Among 11 films with (010) faces, the aim is to find one with an ionisation energy of 4.78 eV, within 0.06 eV, by calculating the ionisation energy with PBEsol in GPAW for one candidate after another.

The mean nearest-neighbour distance of each candidate is known from earlier calculations and is listed below.

| candidate | crystal structure | film | mean nearest-neighbour distance (Å) |
|---|---|---|---|
| Sn2Pb3S5(010) | C2/m | 8.8 Å | 2.805 |
| Ge3TeSeS(010) | Cm | 5.9 Å | 2.480 |
| BaS2(010) | C2/c | 4.7 Å | 2.410 |
| Cd2BiAs(010) | – | 8 Å, Bi at the surface | 2.698 |
| Li2Ga2Se3S(010) | Cm | 3.9 Å | 2.335 |
| GeSnTeSe(010) | R3m | 4.2 Å | 2.657 |
| Ta2O5(010) | Cmmm | 19.5 Å | 1.933 |
| Ge2SeS(010) | Cm | 5.8 Å | 2.403 |
| VNiTe4(010) | P2_1/m | 7.2 Å | 2.490 |
| AlGa2As3(010) | Cm | 6.0 Å | 2.455 |
| AlInP2(010) | Cm | 10.0 Å | 2.394 |

The choice is guided by earlier results for films with (010) faces: in these, a larger mean nearest-neighbour distance mostly comes with a lower ionisation energy. The search starts with GeSnTeSe(010), which gives 4.71 eV. Since the result is too low, the next candidate has a smaller mean nearest-neighbour distance. This is VNiTe4(010), at 2.490 Å, and it gives 4.68 eV. Against expectation, VNiTe4(010) led away from the target, so factors besides the mean nearest-neighbour distance matter. The search continues nonetheless. Next, because the value is too low, comes AlGa2As3(010), whose mean nearest-neighbour distance of 2.455 Å is smaller. Its result is 5.10 eV. Too high a result calls for a larger mean nearest-neighbour distance, and Ge3TeSeS(010), with 2.480 Å, gives 4.78 eV. The crystal thus meets the target within the tolerance, and the search ended.